Using UPET 0.3.1 with PET-OMat-S+D3(BJ), we search for the biaxial strain in the (001) plane that brings the volume per atom of HfMoO5 (Pm) to 13.29 Å³ within 0.03 Å³. Runs can be carried out only at -1.5, -0.75, 0, +0.75 and +1.5 %, with no intermediate settings.

The search begins at 0 %, with a result of 13.59 Å³. -1.5 % is chosen next because the value is too high and stretching a crystal usually gives it more volume. This run gives 13.28 Å³.

The result is close enough to the target of 13.29 Å³, so no further runs are needed. Between the runs, the exact value of 13.29 Å³ corresponds to about -1.452 %.